This section searches 9 single layers for an effective hole mass of 0.604 mₑ ± 0.040 mₑ. Calculations use r2SCAN+D3(BJ) in VASP 6.6.1, one candidate at a time.

The table lists the band gap of every candidate, taken from earlier calculations.

<table>
<tr><th>candidate</th><th>band gap (eV)</th></tr>
<tr><td>BiClO</td><td>3.2</td></tr>
<tr><td>ZrS2</td><td>1.5</td></tr>
<tr><td>Sb4Te2Se3S</td><td>1.0</td></tr>
<tr><td>W4Se7S</td><td>1.7</td></tr>
<tr><td>GaSb3Te2SeS3</td><td>0.7</td></tr>
<tr><td>CdI2</td><td>2.9</td></tr>
<tr><td>BiTeCl</td><td>2.1</td></tr>
<tr><td>ZrHf2Se6</td><td>0.9</td></tr>
<tr><td>YCl3</td><td>5.6</td></tr>
</table>

Earlier results for single layers show that those with a larger band gap mostly have a larger effective hole mass. This guides the choice of candidates. The first candidate is ZrHf2Se6. Its effective hole mass is 0.196 mₑ. The result falls short of the target. The next choice, W4Se7S, has a larger band gap of 1.7 eV and gives 0.419 mₑ. Fitting a straight line to the last two points gives a band gap of about 2.4 eV. BiTeCl, at 2.1 eV, is the nearest match left. It yields 1.310 mₑ. The search ended without a match. Based on the results so far and the rule that guided the search, the wanted crystal should have a band gap between 1.7 eV and 2.1 eV. None of the untried candidates lies in that range. The closest result was that of W4Se7S, at 0.419 mₑ.